Task: find the biaxial strain in the (10-10) plane at which GaAsO4 (P3_121) has a density of 4.167 g/cm³ ± 0.006 g/cm³, using PBEsol in VASP 6.6.1. Calculations are limited to the settings -0.8, 0, +0.8 and +1.6 %.

We start at -0.8 % and obtain 4.207 g/cm³. The value so far is too high. Since stretching a crystal usually lowers its density, the next setting is +0.8 %, which gives 4.130 g/cm³.

From a straight line through the last two points, the target lies at about +0.03 %. At 0 %, the nearest available setting, the run gives 4.169 g/cm³. The result is close enough to 4.167 g/cm³, and the search ends here.